The question is at which biaxial strain in the (001) plane the density of ScAlN2 (P4/mmm) reaches 4.113 g/cm³, within 0.010 g/cm³. I answer it with PBE calculations in VASP. The available runs cover -2, -1, 0, +1 and +2 %, with nothing in between.

My first run is at 0 %. It gives 4.066 g/cm³. The value so far is too low. Since stretching a crystal usually lowers its density, I move to -1 %, which gives 4.119 g/cm³. That result is close enough to 4.113 g/cm³, and the search ends after two runs.